For B (R-3m), the strain along [1-100] under uniaxial stress is varied until the minimum direct gap is within 0.009 eV of 1.797 eV. All runs use LDA in FLEUR MaX-R8.1. Crystal structures were relaxed with r2SCAN before these calculations. The permitted settings are -0.75, 0, +0.75 and +1.5 %. No other values can be requested.

Starting value: 1.853 eV at 0 %. The result is too high. A second point at +1.5 % is needed to establish the direction. It gives 1.980 eV. A linear estimate based on the last two runs gives -0.66 %. The closest available setting is -0.75 %. It yields 1.801 eV. This value meets the target within the tolerance, and the search is finished after three runs.

The runs described above are listed below in the order in which they were made.

| strain (%) | minimum direct gap (eV) |
|---|---|
| 0 | 1.853 |
| 1.5 | 1.980 |
| -0.75 | 1.801 |